Searching crystals of three elements for a target minimum direct gap

The target is a minimum direct gap of 2.1 eV, with a tolerance of 0.2 eV, among 8 crystals of three elements. Each candidate is calculated in turn with mBJ in VASP. All structures were first relaxed with r2SCAN, and these relaxed structures were used here.

Already available for all candidates is the mean atomic mass, given in this table.

| candidate | structure | mean atomic mass (u) |
|---|---|---|
| Si2SnO6 | C222 | 30 |
| CuAg7O4 | R-3m | 74 |
| ZnTlF3 | cubic perovskite | 65 |
| Si3Sn3N8 | R3 | 39 |
| AlAsS4 | I-4 | 38 |
| RbGeI3 | R3m | 108 |
| Si3SnO8 | Immm | 28 |
| Li2CO3 | P6_3/mmc | 12 |

The choice of candidates follows a pattern seen in earlier results for crystals of three elements: a higher mean atomic mass mostly comes with a smaller minimum direct gap.

1. A first calculation for Si2SnO6 yields a minimum direct gap of 5.8 eV.
2. Too high. The search turns to CuAg7O4, whose mean atomic mass of 74 u is higher, and finds 0.6 eV.
3. A linear estimate from the last two results gives a mean atomic mass of about 61 u. With 65 u, ZnTlF3 is the closest of the remaining crystals, and it yields 5.4 eV.

The search closes here with no crystal found, after three runs. Expected range for mean atomic mass, from the results and the search rule: 65 u to 74 u. No candidate that is still untried lies within it. Closest result: 0.6 eV, for CuAg7O4.